Question: which of 10 crystals that contain germanium has an effective electron mass of 0.325 mₑ, within 0.040 mₑ? The effective electron mass is calculated with PBEsol in GPAW, one candidate at a time.

The candidates and their band gap, taken from earlier calculations:

| candidate | structure | band gap (eV) |
|---|---|---|
| GeF2 | P2_12_12_1 | 3.8 |
| Be2SiGeP4 | I-4 | 0.7 |
| Sr2GeTe3 | P-3m1 | 0.9 |
| Sc2HfGeO7 | Cm | 4.4 |
| Cs2GeSe3 | C2/m | 1.6 |
| SiGeSnN4 | Cm | 1.1 |
| Ge2Se3S | P1 | 1.5 |
| HfSiGe2O8 | C2 | 4.4 |
| SiGe2SnO8 | C2 | 2.9 |
| Cs4HfGeCl12 | R-3m | 2.5 |

Trend for crystals that contain germanium from earlier results: larger band gap, mostly larger effective electron mass. The search follows this trend.

The first candidate is Ge2Se3S. Its effective electron mass comes out as 1.205 mₑ.

Too high. Moving to a smaller band gap, Be2SiGeP4 (0.7 eV) is calculated next and gives 0.318 mₑ.

This meets the target within the tolerance, and the search among the crystals ends here.